10 point defects in crystals that contain niobium are candidates. Goal: defect formation energy 2.8 eV within 0.3 eV. The defect formation energy of each is computed in turn with PBE in VASP. Earlier calculations give the following values of maximum shift of a host atom for the candidates.

| candidate | crystal structure | defect | max. shift of a host atom (Å) |
|---|---|---|---|
| TiNb2CN2 | I4mm | Ti vacancy, cell of 29 atoms | 0.1 |
| TaNbPdS6 | – | Pd-on-S antisite (site 1 of 6), sheet, cell of 27 atoms | 0.1 |
| Y2TaNbO8 | C2 | O vacancy (site 3 of 4), cell of 23 atoms | 0.3 |
| NbCr2 | cubic Laves | Cr vacancy, cell of 23 atoms | 0.1 |
| Lu2TaNbO8 | P2 | Ta-on-Lu antisite (site 1 of 2), cell of 24 atoms | 0.4 |
| NaLiNb2O6 | R3 | Nb vacancy (3-fold site), cell of 39 atoms | 1.4 |
| TaNb5N6 | Pmm2 | Nb vacancy (site 1 of 3), cell of 23 atoms | 0.1 |
| Ti4NbN5 | C2/m | N vacancy (next to 2 Nb and 4 Ti), cell of 29 atoms | 0.1 |
| Nb6SnPb | Pm-3 | Nb-on-Sn antisite, cell of 32 atoms | 0.0 |
| Zr3NbC4 | R-3m | Zr vacancy (site 2 of 2), cell of 31 atoms | 0.1 |

Among point defects in crystals that contain niobium, a larger maximum shift of a host atom mostly goes with a higher defect formation energy, according to earlier results. The search uses this. The Ta-on-Lu antisite in Lu2TaNbO8 is calculated first: 5.0 eV. Too high. Next is the Ti vacancy in TiNb2CN2, with the smaller maximum shift of a host atom of 0.1 Å, giving 2.8 eV. The Ti vacancy in TiNb2CN2 meets the target of 2.8 eV with 2.8 eV, after two runs.